The question is which of 11 crystals of space group P2/m has a density of 17.57 g/cm³, within 0.30 g/cm³. The density is calculated for one candidate at a time, with PET-OMat-S in UPET 0.3.1.

We know the mean atomic mass of each candidate in advance. The table shows these values.

```
candidate	mean atomic mass (u)
GeSnSb4Te8	121
TiTa2VO8	49
In6CoCu2Ag3	100
CoNi2Pd	71
TaW	182
Co4NiCu2Ru	65
Ti3GeO8	29
ZrHf2WN4	86
AgAuB4C4	40
LiNi2AgO4	37
WMo5	111
```

Within crystals of space group P2/m, crystals with a higher mean atomic mass mostly show a higher density. This comes from earlier results. It guides which candidate we try.

The first candidate is AgAuB4C4. Its density comes out at 5.54 g/cm³. Since the result is too low, the next candidate has a higher mean atomic mass. It is TaW, whose mean atomic mass is 182 u. The calculation gives 17.72 g/cm³. This crystal meets the target within the tolerance. No further candidates are needed.